Using r2SCAN in VASP 6.6.1, I searched for the pressure at which MgAl2SnO6 (R32) has a density of 5.399 g/cm³, within 0.010 g/cm³. I can only run the calculation at the following settings: 0, 4, 8 and 12 GPa.

I started at 0 GPa, which gives 5.117 g/cm³. The current value is too low. From physics, pressure raises the density. The next setting is therefore 4 GPa, and there the value is 5.219 g/cm³.

Drawing a straight line through the last two points puts the target at about 11.1 GPa. At 12 GPa, the closest available setting, the result is 5.404 g/cm³. That result lies close enough to the target of 5.399 g/cm³, and the search stops after three runs.